I looked for the biaxial strain in the (0001) plane that brings the mean nearest-neighbour distance of HfCrSb2 (P-3m1) to 2.786 Å, within 0.002 Å, using PET-OMat-S in UPET. Keep in mind that runs are only possible at -1, 0, +1 and +2 %, so the answer has to be one of those settings.

The first run, at 0 %, gives 2.794 Å. The current value is too high, and stretching a crystal usually moves its atoms apart. That makes -1 % the sensible next step. It gave 2.785 Å.

Good enough, as it's inside the tolerance, and the search ends there. For exactly 2.786 Å, interpolation between runs gives a setting of about -0.89 %.